The pressure required for a chosen lattice parameter c in HgI (I4/mmm)

Our task is to locate the pressure that brings the lattice parameter c of HgI (I4/mmm) to 11.78 Å, within 0.01 Å, by means of rev-vdW-DF2 calculations in Quantum ESPRESSO. Runs may be carried out at 0, 0.5, 1 and 2 GPa, and at no other settings.

The calculation at 0.5 GPa, our starting point, gives 11.81 Å.

We know from physics that pressure usually shortens the lattice parameters. With the present value too high, the appropriate next setting is 2 GPa, and the calculation there gives 11.78 Å.

This lies within the tolerance of the target, and the search ends here after two runs.